For LiGeBO4 (I-4), we search for the pressure that gives a density of 3.77 g/cm³ within 0.01 g/cm³, calculating each setting with PET-OMAD-S in UPET. Keep in mind that calculations are available only at 0, 1.5, 3 and 6 GPa, so the answer has to be one of these settings.

The calculation at 0 GPa comes out at 3.65 g/cm³. So far the result is too low. Recall that pressure raises the density. Following that, we try 1.5 GPa next and obtain 3.71 g/cm³. From the last two runs, a linear estimate gives roughly 3.0 GPa. The closest available choice is 3 GPa, where we find 3.77 g/cm³. The target is met within the tolerance, and the search is complete.